At which strain along [010] under uniaxial stress does the maximum zone-centre phonon frequency without LO shift of SrHgPBr (Pmm2) reach 332.0 cm⁻¹, within 0.5 cm⁻¹? You answer this with PBE+D3(BJ) calculations in the unnamed code. You can run the calculation only at -2, -1, 0, +1 and +2 %.

You start at -1 % and obtain 327.4 cm⁻¹. The value is below the target. A single run gives no direction, so you try -2 % next and get 324.6 cm⁻¹. A straight line through the two latest points meets the target at roughly +0.6 %. At +1 %, the nearest setting, the result is 332.3 cm⁻¹. This lies within the tolerance, so the search stops.